At which share of Na replaced by Li does the density of NaYS2 (R-3m) reach 3.307 g/cm³, to within 0.001 g/cm³? Calculations with PET-OMAD-S in UPET can answer that. The search is confined to 0, 33.3, 66.7 and 100 %, as these are the only settings at which runs can be made.

Starting at 33.3 %, the calculation gives 3.311 g/cm³.

That is too high, and one run does not show which way to go, so a second run is made at 100 %. It gives 3.390 g/cm³.

That move led away from the target. Turning around, a run at 0 % yields 3.308 g/cm³.

With that, the target of 3.307 g/cm³ is met within the tolerance after three runs.